The aim of this part is to find the biaxial strain in the (001) plane at which the band gap of GeO2 (rutile) reaches 3.91 eV, to within 0.01 eV, using HSE06@PBE calculations in GPAW 26.7.0. These calculations start from crystal structures which had been relaxed with LDA beforehand. Only the settings -0.8, 0, +0.8 and +1.6 % were available for the runs.

The search begins at +1.6 %, where the result is 3.72 eV. A value below the target was obtained in the first run, which used a setting at one end of the range. The search is therefore continued on the one remaining side, with +0.8 %. The result is 3.81 eV. A linear estimate from the last two runs puts the target near -0.09 %, so I chose the nearest available setting, 0 %, where the result is 3.91 eV. As this falls within the allowed deviation from 3.91 eV, the search stopped here, having taken three runs in total.